For LaCeCd3Pb3 (P-4m2), the biaxial strain in the (100) plane that gives a volume per atom of 25.62 Å³, within 0.06 Å³, is sought with PBEsol calculations in GPAW. Only the settings -2.4, -1.2, 0, +1.2 and +2.4 % are available for runs.

The search starts at 0 % and gets 25.97 Å³. The current value is too high. As stretching a crystal usually gives it more volume, the search steps to −2.4 % and obtains 25.34 Å³. A straight line through the last two runs reaches the target at about −1.3 %. The nearest available setting, −1.2 %, gives 25.65 Å³. That meets the target of 25.62 Å³ within tolerance. The search stops here, after three runs.